This entry records a search for the biaxial strain in the (0001) plane that brings the strain normal to the plane of TiNiO3 (R3c) to -1.377 %, with a tolerance of 0.100 %. Each run uses rigid-ion Morse in LAMMPS. The settings open to calculation are limited to -2, -1, +1 and +2 %.

The search begins at -1 %, which gives 0.716 %.

At this stage the result is too high. It is known that a crystal that is stretched in a plane usually gets thinner across it, so the search moved to +2 %, which gave -1.367 %. As this is within the tolerance around the target, the search ends.